Which biaxial strain in the (001) plane gives AlIn6Sb3As4 (Imm2) the in-plane stress we want?

At which biaxial strain in the (001) plane does the in-plane stress of AlIn6Sb3As4 (Imm2) reach 0.53 GPa, within 0.06 GPa? I answer this with PBE+D3(BJ) calculations in CP2K 2026.2. Runs are available at -1, -0.5, +0.5 and +1 % and at no other setting.

My first run, at -0.5 %, gives -0.34 GPa. The current result is too low. I use the fact that more stretching needs more tensile stress to choose the side, and run +0.5 %. The result is 0.33 GPa. I fit a straight line to the last two runs and read off about +0.80 %. The run at +1 %, the nearest available setting, gives 0.64 GPa. No setting reaches the target within the tolerance. The neighbouring settings +0.5 % and +1 % give results on either side of 0.53 GPa, but neither is close enough. The closest is +1 %, with 0.64 GPa. A straight line between the two results reaches 0.53 GPa at about +0.82 %.